The question is which of 11 crystals of space group P6_3/mmc has a maximum zone-centre phonon frequency without LO shift of 242 cm⁻¹, to within 20 cm⁻¹. The maximum zone-centre phonon frequency without LO shift is calculated for one candidate at a time with UPET 0.3.1 at the PET-OMAD-S level. The mean atomic mass is already known for every candidate and is listed in the following table.

| candidate | mean atomic mass (u) |
|---|---|
| LiAlC | 15 |
| Hf3Ge2 | 136 |
| HfBeSi | 72 |
| LiInSn | 80 |
| V4InC3 | 44 |
| BaLiBi | 118 |
| LiInC | 45 |
| LiGaC | 30 |
| Hf2SN2 | 83 |
| KAuTe | 121 |
| LiAlGa | 35 |

Which candidate to try is decided with reference to crystals of space group P6_3/mmc, for which earlier work shows that a higher mean atomic mass is mostly accompanied by a lower maximum zone-centre phonon frequency without LO shift.

The first candidate is Hf2SN2, whose maximum zone-centre phonon frequency without LO shift comes out at 618 cm⁻¹.

The next candidate, Hf3Ge2, has a higher mean atomic mass, namely 136 u, since the last result was too high. Its value is 244 cm⁻¹.

The result agrees with the target of 242 cm⁻¹ to within the tolerance, so this crystal is the one required.